We determine the strain along [11-20] under uniaxial stress at which the volume per atom of NbMoS4 (P-6m2) reaches 17.18 Å³ to within 0.02 Å³, using GFN1-xTB calculations in tblite 0.8.0. The search is restricted to the discrete settings -1.5, -0.75, 0, +0.75 and +1.5 %.

The search begins at −1.5 %, where the value is 16.87 Å³.
The present value is too low. Because stretching a crystal usually gives it more volume, the appropriate next setting is −0.75 %, and this yields 16.95 Å³.
A linear estimate based on the last two runs places the target near +1.41 %. The closest setting available is +1.5 %, which yields 17.19 Å³.
The target is reproduced within the tolerance, and the search terminates at this point.